Calculations at the LDA level in CP2K are used here to find at which share of C replaced by Ge the Young's modulus of C (diamond) equals 149 GPa, within 7 GPa. Runs are possible only at the following settings: 0, 25, 50, 87.5 and 100 %.

At 25 %, the first result is 594 GPa. As the value is above the target and the direction is not yet known, a run at 87.5 % follows. The result is 148 GPa. Being within the tolerance, this result concludes the search. By interpolation, the value would be exactly 149 GPa at about 87.4 %.